**Phosphorus-doped crystals: selection by substitution energy**

For 15 phosphorus-doped crystals, the question is which one reaches a substitution energy of 2.3 eV within 0.1 eV. One candidate after another is calculated with SevenNet-l3i5, using SevenNet 0.13.0.

Each candidate's change in volume per atom, from earlier calculations, appears in the table below.

| candidate | crystal structure | defect | change in volume (%) |
|---|---|---|---|
| ZnGeO3 | Pnma | P-doped, cell of 40 atoms | 3.73 |
| ZnO | P4_2/mnm | P-doped, cell of 32 atoms | 2.96 |
| Hf4InN3 | P6_3/mmc | P-doped, cell of 48 atoms | 1.44 |
| SiC | wurtzite | P-doped, cell of 36 atoms | -0.36 |
| MgZn2Cd2S5 | R3m | P-doped, cell of 40 atoms | 0.79 |
| ScZnGaO4 | R3m | P-doped, cell of 28 atoms | 3.93 |
| Cd6Te2Se3S | P3m1 | P-doped, cell of 36 atoms | -1.65 |
| Hf2SN2 | P6_3/mmc | P-doped, cell of 30 atoms | -0.05 |
| ZnS | wurtzite | P-doped, cell of 36 atoms | 0.58 |
| TaNbN2 | Pmm2 | P-doped, cell of 32 atoms | 2.16 |
| Si5Ge3 | P3m1 | P-doped, −3% biaxial strain in the (0001) plane, cell of 32 atoms | 0.11 |
| IrRuO4 | Cmmm | P-doped, −1.5% biaxial strain in the (100) plane, cell of 24 atoms | 2.48 |
| ZnTe | zinc blende | P-doped, cell of 32 atoms | 0.21 |
| Ge2N2O | Cmc2_1 | P-doped, cell of 30 atoms | 2.20 |
| Cd3Se2S | P-3m1 | P-doped, cell of 24 atoms | 0.38 |

Previous results show a trend within phosphorus-doped crystals: a larger change in volume per atom mostly goes with a higher substitution energy. The search uses this to choose. The first candidate is P-doped Hf4InN3, with a calculated substitution energy of 1.4 eV. Since the result falls short of the target, the next candidate is P-doped IrRuO4, with a larger change in volume per atom of 2.48 %. Its result is 2.5 eV. A straight line through the last two results places the target at a change in volume per atom of about 2.29 %. Of the remaining candidates, P-doped Ge2N2O comes closest (2.20 %), and it gives 4.1 eV. The result for P-doped Ge2N2O moved away from the target, against the rule of thumb, so the change in volume per atom is not all that determines the outcome. The search continues. A smaller change in volume per atom is needed after this high result, and P-doped TaNbN2, at 2.16 %, is calculated next, giving 2.3 eV. This crystal is therefore the one sought, and the search ends.